A search among crystals that contain calcium for a prescribed volume per atom

Using the unnamed code at the r2SCAN level, we calculate the volume per atom of 13 crystals that contain calcium one at a time until a value of 30.7 Å³, within 0.7 Å³, is found.

The mean atomic mass, already known for every candidate, is listed below.

```
candidate         structure  mean atomic mass (u)
CaHgF3                  R3c                 59.53
Ca3LaSn2              P-3m1                 82.76
CaCd2              P6_3/mmc                 88.30
SrCaO2                P-3m1                 39.92
CaNiO2                 Cmcm                 32.69
CaCo2O4                Pnma                 31.71
Ca3MgC4N8              R-3m                 19.04
CaCu2P2              I4/mmm                 45.82
Sr2Ca2As2O             Imm2                 60.18
Ba2SrCaTi4O12        I4/mmm                 39.29
Ca2Ge          antifluorite                 50.93
BaCa3Cl4F4             I4mm                 39.61
CaAlGaSe4               I-4                 64.67
```

Previous results for crystals that contain calcium reveal a positive correlation: those with a higher mean atomic mass mostly exhibit a larger volume per atom. This informs the order of evaluation.

1. CaNiO2 is calculated first and gives 12.4 Å³.
2. Since the result lies below the target, the next candidate should have a higher mean atomic mass. The choice is Ca3LaSn2 (82.76 u), giving 30.9 Å³.

This crystal thus satisfies the target, and the search ends after two runs in total.